**Adjustment of strain along [001] under uniaxial stress to set the Fermi velocity of FeNi (P4/mmm)**

Calculations with r2SCAN in VASP 6.6.1 were used to find the strain along [001] under uniaxial stress giving FeNi (P4/mmm) a Fermi velocity of 5.062 ×10⁵ m/s, within 0.030 ×10⁵ m/s. These calculations used structures relaxed previously with PBEsol. Runs were possible only at the following settings: -2.4, -1.2, 0, +1.2 and +2.4 %.

A first run at 0 % gave 5.243 ×10⁵ m/s. The result exceeded the target, but a single run gave no direction. A second run at +1.2 % gave 5.318 ×10⁵ m/s. From the last two runs, a linear estimate pointed to about -2.9 %. At -2.4 %, the nearest setting available, the result was 4.996 ×10⁵ m/s. A straight line through the last two runs reached the target at about -1.7 %. The nearest setting available, -1.2 %, gave 5.132 ×10⁵ m/s. Between the neighbouring settings -2.4 % and -1.2 % the result passed through 5.062 ×10⁵ m/s, but no available setting came within the tolerance. The closest result, 4.996 ×10⁵ m/s, came from -2.4 %. A linear estimate put the crossing at about -1.8 %.